## Search among crystals that contain oxygen for a target volume per atom

The question was which of 9 crystals that contain oxygen came to a volume per atom of 17.79 Å³, within 0.40 Å³. Candidates were calculated one after the other with PBE in VASP 6.6.1.

Known beforehand, the mean atomic mass of each candidate is listed below.

```
candidate          mean atomic mass (u)
Hf2O (Pnnm)                       124.3
TaHO2 (P6_3/mmc)                   53.5
Ge2BiO2 (I4/mmm)                   77.2
AlO6 (R-3m)                        17.6
TiRu3O8 (Immm)                     39.9
KNaBi2O6 (P4/mmm)                  57.6
Zr3SiO (P4/mmm)                    63.6
SiGe3O8 (C2/m)                     31.2
Ta4O (P-6m2)                      148.0
```

Guide for the choice: in earlier results for crystals that contain oxygen, those with a higher mean atomic mass mostly also had a larger volume per atom.

1. A first calculation on TaHO2 gave a volume per atom of 9.33 Å³.
2. Below target, so the search went to Hf2O, whose mean atomic mass of 124.3 u is higher. Result: 15.38 Å³.
3. To bring the value up toward the target, a higher mean atomic mass was tried: Ta4O, at 148.0 u, which gave 23.10 Å³.

The search ended without a match. The results so far and the rule guiding the search indicated that the wanted crystal should have a mean atomic mass between 124.3 u and 148.0 u, but none of the untried candidates fell in that range. The closest result was that of Hf2O, at 15.38 Å³.